Finding the biaxial strain in the (001) plane that gives AlF3 (ReO3 type) a chosen strain normal to the plane

The aim is to find the biaxial strain in the (001) plane that brings the strain normal to the plane of AlF3 (ReO3 type) to -0.432 %, to within 0.050 %. Calculations use PBEsol in ABINIT. Runs can only be done at -2, -1, +1 and +2 %.

First, at -2 %: 0.505 %. The value so far is too high. Since a crystal that is stretched in a plane usually gets thinner across it, the next run uses -1 %, which gives 0.248 %.

Linearly, the last two runs point to about +1.6 %. Running at +2 %, the nearest available, yields -0.466 %. The target of -0.432 % is thus met within the tolerance after three runs.